We want the pressure at which the mean nearest-neighbour distance of MgAlGaSe4 (I-4) comes to 2.410 Å, give or take 0.002 Å, and we are finding it with PBEsol in the unnamed plane-wave code. For now, the set of settings we can run is limited to 0, 1, 2 and 4 GPa.

The first run, at 0 GPa, gives 2.430 Å.

So far the result is too high. Since pressure usually brings the atoms closer together, we moved to 1 GPa next, and that gave 2.420 Å.

The linear estimate from the two most recent runs is about 2.0 GPa, so we went to the nearest available setting, 2 GPa. That gives 2.411 Å.

That result falls inside the tolerance, which completes the search.